At what share of Na replaced by Cu does the volume per atom of Na3CaYS4 (P-43m) reach 27.2 Å³, within 0.2 Å³? Calculations with r2SCAN in VASP answer this. Calculations can be done for 0, 33.3, 66.7 and 100 % and for no other setting.

A first calculation at 66.7 % gives 23.6 Å³. The value is too low. One run cannot tell the direction. We try 100 % next and get 22.3 Å³. The last step went the wrong way. So we try 33.3 %, on the other side, and get 25.2 Å³. The step helped but fell short. Continuing to 0 % gives 27.2 Å³. This meets the target, 27.2 Å³, within the tolerance. The search took four runs.